For SrSnB2O6 (R-3), we search for the biaxial strain in the (0001) plane that gives a mean nearest-neighbour distance of 1.579 Å within 0.001 Å. The runs use PBE in ABINIT. Calculations are available only at 0, +1, +2 and +3 %.

Run one uses +3 % and gives 1.584 Å. Because stretching a crystal usually moves its atoms apart, a result that is too high points to +1 %. That setting gives 1.575 Å. The last two runs suggest, by a straight line, about +1.9 %. The closest setting we can use is +2 %. It yields 1.579 Å. The tolerance is met, and the search ends here.